For B (Pm-3m), the volume per atom is varied until the pressure is -13 GPa within 2 GPa. All runs use BLYP in the unnamed code. Runs are possible only at the following settings: 6.367, 6.644, 6.7, 6.921 and 7.474 Å³.

The search starts at 6.644 Å³, with a result of 10 GPa. So far the result is too high, and because a smaller volume means a higher pressure, the search moves to 6.7 Å³: 8 GPa.

A straight line through the last two runs reaches the target at about 7.288 Å³. The nearest available setting, 7.474 Å³, gives -13 GPa. That is close enough to the target, so the search stops here.